# Selecting from crystals that contain aluminium by formation energy

Using MACE-MPA-0+D3(BJ) in MACE 0.3.16, the formation energy is calculated for candidates from 14 crystals that contain aluminium in turn until one lies within 0.1000 eV/atom of -3.0147 eV/atom.

Earlier calculations give the volume per atom for every candidate, as shown in the following table.

```
candidate,volume per atom (Å³)
Al2GaInN4 (Pmm2),11.78
HfTiAl4O10 (Amm2),10.67
TaAlO4 (I-4m2),11.61
Al3Ga5In2N10 (Pm),9.73
La2Y2ScAl3O12 (P-4),11.10
AlIn2Cu3O6 (C2/m),12.65
Al3Ga2Sb2As3 (Cm),24.95
LaScAl2O6 (Imm2),10.32
Al2Ga2SbAs3 (Cmm2),24.13
Al2Ga6P7N (Pm),18.95
TaAlPb2O6 (P4/mmm),12.47
AlIn3O4 (Amm2),17.03
Al2Ga3Sb5 (I-4m2),28.77
MgAl2SiO6 (P-6m2),9.70
```

Among crystals that contain aluminium, a larger volume per atom has mostly gone with a higher formation energy in earlier results. The choice of candidates follows this trend. For the first candidate, LaScAl2O6, the formation energy comes out as -3.4788 eV/atom. Since the value is below the target, a crystal with a larger volume per atom is chosen next. This is TaAlPb2O6 (12.47 Å³), which gives -2.4147 eV/atom. Joining the two most recent results by a straight line indicates a volume per atom of about 11.26 Å³. Among those left, La2Y2ScAl3O12 (11.10 Å³) lies nearest and gives -3.5715 eV/atom. Fitting a straight line to the last two points gives a target volume per atom near 11.76 Å³. Al2GaInN4, with 11.78 Å³, is the nearest candidate left and gives -0.9126 eV/atom. Above target. Next is TaAlO4, chosen for its smaller volume per atom (11.61 Å³), with the result -3.0660 eV/atom. With this result the target of -3.0147 eV/atom is met, and the search stops after five runs.